We run MACE with MACE-MPA-0 on Ga2Cd3SnO8 (Cm) and change the biaxial strain in the (100) plane until the density lands on 6.578 g/cm³, within 0.010 g/cm³. We can only run calculations at -2, -1, 0, +1 and +2 %, so those are the settings we have to work with.

We begin with +2 %, which gives 6.279 g/cm³.

Right now we are too low. Here the physics helps: stretching a crystal usually lowers its density. That points us to +1 %, which gives 6.348 g/cm³.

A straight line through our last two results says about −2.3 %. We pick −2 %, the setting nearest to it, and get 6.571 g/cm³.

That is within the tolerance, so we stop here after three runs.